The question here is at which biaxial strain in the (0001) plane the volume per atom of Si2GeSn (P-6m2) reaches 23.4 Å³, within 0.1 Å³. I answered it with LDA calculations in the unnamed plane-wave code. Results can be computed for -1.2, 0, +1.2 and +2.4 %, but not for any other setting.

The first run, at +2.4 %, gives 24.3 Å³. So far the result is too high. Since stretching a crystal usually gives it more volume, the next setting should be 0 %. The run with 0 % gives 23.4 Å³. This value is close enough to 23.4 Å³. No further runs are needed.